To see where the volume per atom of PdPtSi (P-62m) comes to 15.454 Å³ within 0.050 Å³, I varied the share of Si replaced by Ge and calculated each case with PET-OMat-S in UPET 0.3.1. Runs are possible only at 0, 33.3, 66.7 and 100 %.

My first run, at 0 %, gave 14.755 Å³. The value from my first run was too low, and that run had used the last setting available in that direction. That left one side only, so I tried 66.7 % and got 15.483 Å³. That falls within the tolerance, so I did not need further runs. It took two runs in all. From an interpolation between the runs, I'd put the point of exactly 15.454 Å³ at roughly 64.0 %.